A search over biaxial strain in the (001) plane for a given mean nearest-neighbour distance in YAlO3 (Imma)

To see at which biaxial strain in the (001) plane YAlO3 (Imma) attains a mean nearest-neighbour distance of 1.9887 Å, within 0.0010 Å, we run a sequence of calculations with MACE-MPA-0 in MACE 0.3.16. The calculations are limited to a fixed set of settings, namely -2, -1, 0, +1 and +2 %, and no values in between are available.

The first run, at 0 %, gives 1.9755 Å.
The value so far is too low. Since stretching a crystal usually moves its atoms apart, the next setting should lie on the side this indicates, and so we take +1 %, which gives 1.9823 Å.
A linear estimate from the last two runs puts the target at roughly +1.9 %. The nearest setting is +2 %, which gives 1.9892 Å.
That meets the tolerance, and we can stop after three runs.

It helps to have the runs side by side, so here they are in the order in which they were performed.

| strain (%) | mean nearest-neighbour distance (Å) |
|---|---|
| 0 | 1.9755 |
| 1 | 1.9823 |
| 2 | 1.9892 |